This section determines, by calculation with HSE06 in VASP 6.6.1, the strain along [1-100] under uniaxial stress that gives ZnSnO3 (R3c) a minimum direct gap of 3.102 eV to within 0.009 eV. At settings other than 0, +1.2, +2.4 and +3.6 %, no runs could be done.

At 0 %, the first calculation yields 3.151 eV. Since the search began at an end of the range and the result there is too high, only one side of the range is left to examine. The calculation at +2.4 % gives 3.039 eV.

A straight line through the last two runs reaches the target at about +1.1 %. The nearest available setting is +1.2 %, which gives 3.097 eV. With this value the tolerance is met, and the search is complete.